**Search over biaxial strain in the (001) plane for a set volume per atom in Co3NiSi8 (C2/m)**

Target: a volume per atom of 12.62 Å³ for Co3NiSi8 (C2/m), within 0.01 Å³. The setting varied is biaxial strain in the (001) plane, and each run uses PBEsol in VASP. The choice of setting is confined to -1, -0.5, 0, +0.5 and +1 %.

The first run, at 0 %, gives 12.56 Å³. Because stretching a crystal usually gives it more volume, a value that is too low points towards +1 %. That setting yields 12.69 Å³. A straight line through the last two runs reaches the target at about +0.46 %. The nearest available setting is +0.5 %, which gives 12.62 Å³. The result is close enough to the target, and no further runs are needed.